A screen of crystals of the Cu3Au type by shear modulus

Here the question is which of 11 crystals of the Cu3Au type gives a shear modulus of 29.5 GPa. A deviation of 2.0 GPa is allowed. The shear modulus is calculated candidate by candidate, using LDA in GPAW 26.7.0.

The table below shows the volume per atom for each candidate. These values come from earlier calculations.

| candidate | volume per atom (Å³) |
|---|---|
| Ag3Sn | 17.50 |
| Pd3Ru | 13.86 |
| CuAu3 | 15.54 |
| CdAu3 | 17.15 |
| ScPd3 | 14.85 |
| Cd3Ni | 16.29 |
| LiAu3 | 15.64 |
| InAg3 | 17.04 |
| YPd3 | 16.18 |
| LuPd3 | 15.74 |
| Zn3Sn | 16.64 |

Earlier results cover crystals of the Cu3Au type. In them, the shear modulus is mostly lower where the volume per atom is larger. This helps decide which candidate to try.

Start with Cd3Ni. The calculation gives 34.6 GPa. This lies above the target. A larger volume per atom should help. InAg3 is taken next, with a volume per atom of 17.04 Å³. The result is 29.6 GPa. InAg3 gives 29.6 GPa. This meets the target of 29.5 GPa. The search took two runs.